Target: a density of 3.25 g/cm³ for GaAlP2 (P3m1), within 0.01 g/cm³. Setting varied: biaxial strain in the (0001) plane. Method: PBEsol+D3 in SIESTA 5.4.2. The data set covers -2, -1, 0, +1 and +2 % and no other settings.

Run 1 is at +1 %. The result is 3.20 g/cm³.

So far the result is too low. We know that stretching a crystal usually lowers its density. This points to 0 %, which gives 3.25 g/cm³.

This matches the target of 3.25 g/cm³ within the tolerance. The search stops after two runs.